## Tuning the minimum direct gap of AlInO3 (R3m) by biaxial strain in the (11-20) plane

The aim is to find the biaxial strain in the (11-20) plane at which the minimum direct gap of AlInO3 (R3m) reaches 4.303 eV, within 0.009 eV. This is determined from HSE06@PBE calculations in GPAW. Geometries come from a prior relaxation with PBEsol. Only the following settings can be computed: -3, -2, -1 and 0 %.

The search begins at 0 %, which gives 4.120 eV. Starting from an extreme setting gave a value that is too low. That leaves settings on one side only, and the next run, with −2 %, gives 4.253 eV.

A straight line through the last two runs reaches the target at about −2.8 %. The nearest available setting is −3 %, which gives 4.309 eV. This run is within the tolerance. No further settings are tried.